This search targets an in-plane stress of 2.19 GPa, within 0.20 GPa, for ZrHf2Se5S (P3m1). The variable is the biaxial strain in the (0001) plane, and PBE+D3(BJ) calculations in the unnamed code supply each value. Runs are available at -1.6, -0.8, +0.8 and +1.6 % and at no other settings.

The search starts at -0.8 %, where the result is -1.18 GPa.

The search now has a value that is too low. Because more stretching needs more tensile stress, it turns to +0.8 %, and this run produces 1.10 GPa.

A straight line through the last two runs reaches the target at about +1.56 %. The nearest available setting is +1.6 %, and it gives 2.14 GPa.

With this result inside the tolerance, the search concludes.

The next table sets out each of these runs in the order in which they were performed.

```
strain (%),in-plane stress (GPa)
-0.8,-1.18
0.8,1.10
1.6,2.14
```